Among 12 crystals of space group P6_3mc, the aim was to find one with a Debye temperature of 162.7 K, within 20.0 K. Each candidate was calculated separately with PET-OMat-S in UPET.

For all candidates, the mean atomic mass was already available, as shown in the table.

| candidate | mean atomic mass (u) |
|---|---|
| CdPbSe2 | 119.39 |
| ZrTaAlC | 77.79 |
| SiPb3 | 162.42 |
| TaCrAlC | 67.98 |
| LiFeN | 25.60 |
| SiGe | 50.36 |
| AlGaInP3 | 50.74 |
| TiCrAlC | 34.71 |
| HgS | 116.33 |
| CdCu2O3 | 47.92 |
| VGaC2 | 36.17 |
| GePb3C2 | 119.71 |

For crystals of space group P6_3mc, earlier results had shown that a higher mean atomic mass mostly went with a lower Debye temperature. The next candidate was chosen with this in mind.

I started with LiFeN, which gave 440.5 K. Since the result was above the target, I moved to a higher mean atomic mass and took ZrTaAlC (77.79 u). This gave 459.7 K. The result for ZrTaAlC moved away from the target, against the rule of thumb, which showed that the mean atomic mass was not all that mattered. The search continued. To bring the value down, a candidate with a higher mean atomic mass was needed. The choice was SiPb3, at 162.42 u, and its result was 80.6 K. To bring the value up, a candidate with a lower mean atomic mass was needed. The choice was GePb3C2, at 119.71 u, and its result was 178.6 K. The result was within the tolerance, so this crystal was the one looked for.